You want to know which of 13 sheets that contain chlorine comes to an electron affinity of 3.43 eV, give or take 0.10 eV. I work through them one at a time with HSE06@PBE in GPAW 26.7.0. For the structures, I rely on relaxations done with PBE+D3(BJ) before the present calculations.

The table below lists the band gap of each candidate from earlier calculations.

```
candidate          form  band gap (eV)
ZrCl2      single layer           1.53
Mg2Br3Cl   single layer           6.12
MgCl2          3 layers           7.18
PdPtCl4        2 layers           2.44
ZnCl2          5 layers           5.34
BeCl2          3 layers           7.24
CdGeCl6    single layer           3.88
NbS2Cl2    single layer           2.52
NaNbCl6    single layer           3.93
Cd2HgCl6       2 layers           4.03
Re3Se4Cl   single layer           1.82
CaMgCl4        2 layers           6.85
BiClO      single layer           3.78
```

For sheets that contain chlorine, earlier results show the electron affinity mostly falling as the band gap rises. I use this to pick the next candidate.

1. I start with NaNbCl6, which gives 4.68 eV.
2. That is too high, so I take a crystal with a larger band gap next: Mg2Br3Cl, whose band gap is 6.12 eV. It gives 2.01 eV.
3. A straight line through the last two results puts the target at a band gap of about 4.96 eV. Of the crystals left, ZnCl2 comes nearest (5.34 eV), and it gives 3.40 eV.

So the answer is ZnCl2, with 3.40 eV.